I wanted to find which of 13 films that contain phosphorus has an ionisation energy of 5.38 eV, within 0.02 eV, calculating the ionisation energy for one candidate at a time with LDA in CP2K. Structural relaxation was done separately, with PBEsol, before these runs. From earlier calculations I already have the band gap for every candidate, as shown in the following table.

| candidate | crystal structure | film | band gap (eV) |
|---|---|---|---|
| La5As4P(100) | Immm | 4.3 Å | 0.801 |
| Ga2AsP(001) | C2/m | 6.7 Å | 0.550 |
| AlIn2P2N(11-20) | P3m1 | 3.8 Å | 1.790 |
| Ga4SbAsP2(010) | Cm | 4.0 Å | 1.504 |
| Ga4InAs2P3(010) | Cm | 4.0 Å | 1.630 |
| AlGa2AsP2(010) | Cm | 7.8 Å | 1.097 |
| Al5InAs3P3(010) | Cm | 12.0 Å | 1.035 |
| Ag3SnP7(010) | P2_1/m | 16.5 Å | 0.238 |
| Ga2In3As2P3(11-20) | R3m | 6.1 Å | 0.387 |
| BPC2(110) | – | 11 Å, B at the surface | 0.400 |
| AlB3As2P2(010) | Cm | 8.5 Å | 0.422 |
| AlGa3As2P2(11-20) | R3m | 7.9 Å | 1.050 |
| AgAsPI(110) | Pmm2 | 5.5 Å | 0.279 |

To choose among the candidates, I rely on earlier results for films that contain phosphorus, which show that those with a larger band gap mostly have a higher ionisation energy. I started with AlB3As2P2(010) and obtained 5.29 eV. The result is below the target. Next came Ga2AsP(001), with a larger band gap of 0.550 eV, which gave 5.07 eV. Against the rule of thumb, Ga2AsP(001) moved away from the target. Since the band gap does not decide everything, I carried on. To bring the value up, I picked La5As4P(100), with a larger band gap (0.801 eV), and got 3.59 eV. For La5As4P(100) the value moved the wrong way, so the band gap is only a rough guide. The search continued. Since the value falls short of the target, I took AlIn2P2N(11-20), whose band gap is larger at 1.790 eV. The result was 5.81 eV. A straight line through the last two results puts the target at a band gap of about 1.598 eV. Of the remaining candidates, Ga4InAs2P3(010) comes nearest (1.630 eV), and it gave 5.49 eV. By a linear estimate from the last two results, the target corresponds to a band gap near 1.575 eV. The closest candidate left is Ga4SbAsP2(010), at 1.504 eV. It gave 5.37 eV. That matches the target of 5.38 eV within the tolerance, so this is the crystal I was after.